### Screening crystals that contain gallium by minimum direct gap

Among 11 crystals that contain gallium, I want one whose minimum direct gap is 3.6 eV, within 0.1 eV. I run r2SCAN in VASP 6.6.1, one candidate after another. All structures had been relaxed with PBEsol first. The table gives the known mean atomic mass of every candidate.

| candidate | mean atomic mass (u) |
|---|---|
| Ga3In2P5 (R3m) | 59 |
| Al6GaN7 (R3m) | 24 |
| GaInAsP (Pm) | 73 |
| Ga5InN6 (Cm) | 46 |
| ScGa2N3 (Cm) | 38 |
| Al3Ga2Sb2As3 (Cm) | 69 |
| AlGa3Sb2As2 (P-4m2) | 79 |
| ScAl2GaN4 (P-42m) | 28 |
| AlGaInN3 (P3m1) | 42 |
| MgZnGa4O8 (F-43m) | 35 |
| GaIn2N3 (Pm) | 57 |

Among crystals that contain gallium, a higher mean atomic mass has mostly gone with a smaller minimum direct gap in earlier results. This guides my choice.

Starting with AlGa3Sb2As2: 0.8 eV.

Below target. The next choice is AlGaInN3, with a lower mean atomic mass of 42 u, giving 1.1 eV.

Too low a result was obtained, and the next candidate, Al6GaN7, was picked for its lower mean atomic mass of 24 u. Its result is 3.8 eV.

A linear estimate gives a mean atomic mass of about 25 u. Among the remaining candidates, ScAl2GaN4 is closest with 28 u. It gives 3.9 eV.

The result for ScAl2GaN4 moved away from the target, against the rule of thumb. So the mean atomic mass is not all that counts. I continue. We need a higher mean atomic mass and take MgZnGa4O8, with 35 u. It returns 3.6 eV.

This crystal fits, which ends the search.